**Which of the crystals of space group Cmcm has the wanted maximum zone-centre phonon frequency without LO shift**

Which of 12 crystals of space group Cmcm has a maximum zone-centre phonon frequency without LO shift of 669 cm⁻¹, within 30 cm⁻¹? We calculate the maximum zone-centre phonon frequency without LO shift for one candidate at a time with MACE-MPA-0 in MACE.

The mean atomic mass of every candidate is already known and is listed below.

```
candidate,mean atomic mass (u)
ZrGe2,78.83
Au2PbP2,132.62
RbNaSe,62.48
Y2ZrO5,43.63
MoSiGe,65.55
YGa2N3,45.06
CaSeO4,30.51
LaBiTe3,146.14
CeNO4,36.35
LaLu2NbO7,63.07
Li2AgBi,82.68
MgVO3,24.65
```

For crystals of space group Cmcm, earlier results link a higher mean atomic mass to a lower maximum zone-centre phonon frequency without LO shift in most cases. The choice of candidates follows this rule.

The first candidate is MoSiGe. Its maximum zone-centre phonon frequency without LO shift comes out as 340 cm⁻¹.

The value is too low. CaSeO4, with a lower mean atomic mass of 30.51 u, comes next and gives 839 cm⁻¹.

Drawing a straight line through the last two results gives a mean atomic mass of about 42.45 u for the target. Next, then, is Y2ZrO5 (43.63 u), with 678 cm⁻¹.

The result matches the target of 669 cm⁻¹, so this is the crystal sought. The search ends after three runs.